## Biaxial strain in the (001) plane as a means of setting the strain normal to the plane of Ba3Ge2B6O16 (P-1)

Using UPET at the PET-OMAD-S level, we search for the biaxial strain in the (001) plane at which the strain normal to the plane of Ba3Ge2B6O16 (P-1) equals -0.450 % within 0.100 %. Calculations could be carried out only at -2, -1, +1 and +2 %.

We begin at -1 %, which gives 0.522 %. The current value is too high. As a crystal that is stretched in a plane usually gets thinner across it, the appropriate next setting is +2 %, for which the calculation returned -1.017 %.

From a linear estimate through the last two points, the target is expected near +0.9 %. We therefore run at +1 %, the closest available setting, and obtain -0.505 %. The value thus meets the target of -0.450 % within the stated tolerance, and the search ends here after three runs.

All runs described above are collected in the table below, in chronological order.

| strain (%) | normal strain (%) |
|---|---|
| -1 | 0.522 |
| 2 | -1.017 |
| 1 | -0.505 |